Finding the strain along [010] under uniaxial stress that gives In2TeSe (Cm) a chosen band gap

The task here is to find the strain along [010] under uniaxial stress at which the band gap of In2TeSe (Cm) comes to 0.400 eV, within 0.004 eV. We answer it by calculation with PBE+D3(BJ) in VASP 6.6.1. Calculations are available only at the following settings: -2.4, -1.6, -0.8 and 0 %.

A first calculation at 0 % yields 0.421 eV.

The first run used a setting at one end of the available range, and its value came out too high. Only the settings on one side of it therefore remain, and the next is -0.8 %, which gives 0.401 eV. That is within the tolerance, and the search stops here.